Using GPAW with PBE, we search for the strain along [0001] under uniaxial stress that brings the band gap of Na3LiS4 (P-6m2) to 1.179 eV within 0.007 eV. The accessible settings are restricted to -3, -2, -1 and 0 %.

At 0 %, the result is 1.087 eV.

The opening run at an extreme setting came out too low, which leaves settings on one side only. At -1 %, the value is 1.132 eV.

A straight line through the last two runs reaches the target at about -2.0 %. The nearest available setting, -2 %, gives 1.177 eV.

The result lies within tolerance, so the search stops after three runs.